Picking a crystal by minimum direct gap from crystals that contain lead

Question: which of the 13 crystals that contain lead has a minimum direct gap of 2.692 eV, within 0.090 eV? I calculate the minimum direct gap with LDA in CP2K, one candidate at a time. Before these calculations I had relaxed all crystal structures with PBEsol.

The mean atomic mass of each candidate, known before the search:

| candidate | structure | mean atomic mass (u) |
|---|---|---|
| ZrTiPb2O6 | Amm2 | 65 |
| PbSO3 | Pnma | 57 |
| Pb5Te2S3 | R-3m | 139 |
| PbSbAsO6 | P312 | 56 |
| CaTi2PbO6 | Pmm2 | 44 |
| Pb5Te2Se3 | C2/m | 153 |
| ZrTi2Pb3O9 | Pm | 64 |
| MgPbO3 | R3c | 56 |
| Pb5Te2Se2S | R3m | 148 |
| Zn5PbS6 | P3m1 | 61 |
| CaPbSb4O12 | P-31m | 51 |
| Pb6Te3Se2S | C2/m | 151 |
| Zn3Pb2SeS4 | R3m | 82 |

My choice follows earlier results for crystals that contain lead, in which a higher mean atomic mass mostly came with a smaller minimum direct gap.

I start with Zn5PbS6: 0.966 eV. That is below the target. I move to a lower mean atomic mass and take CaTi2PbO6 (44 u), which gives 2.669 eV. That is the one. I stop here.